The task is to find the strain along [110] under uniaxial stress at which RuO2 (rutile) has a mean nearest-neighbour distance of 1.9387 Å, to within 0.0008 Å. The mean nearest-neighbour distance is calculated with PBEsol in VASP. Keep in mind that the crystal can be computed at 0, +0.75, +1.5 and +2.25 % only.

The first run, at 0 %, gives 1.9332 Å. It is known that stretching a crystal usually moves its atoms apart. Since the value so far is too low, this points the search toward +1.5 %, and that setting gives 1.9434 Å. A straight line through the last two runs reaches the target at about +0.81 %. The nearest available setting is +0.75 %, which gives 1.9383 Å. That result is close enough to 1.9387 Å, and the search stops after three runs.